The question addressed is which of 8 crystals that contain boron reaches a density of 3.5 g/cm³, within 0.1 g/cm³. The density is obtained candidate by candidate from PET-MAD-S 1.6 calculations in UPET. The following table gives the known mean atomic mass for every candidate.

| candidate | mean atomic mass (u) |
|---|---|
| NbB2 (P6/mmm) | 38.2 |
| BC2N (P222_1) | 12.2 |
| InB3Sb4 (P-43m) | 79.3 |
| B2CS (R3m) | 16.4 |
| GaInBSb3 (Imm2) | 93.4 |
| AlAgB4C4 (P2/m) | 22.6 |
| Y2Al2BN5 (R3m) | 31.3 |
| GaB4Sb2N3 (R3m) | 39.9 |

Since earlier results for crystals that contain boron show a higher density mostly where the mean atomic mass is higher, the candidates are chosen with this in view. The first calculation, for NbB2, gives 6.8 g/cm³. Since the result is too high, the search moves to a lower mean atomic mass. The candidate BC2N, whose mean atomic mass is 12.2 u, gives 3.5 g/cm³. It is thus the crystal that was sought, and the search ends here.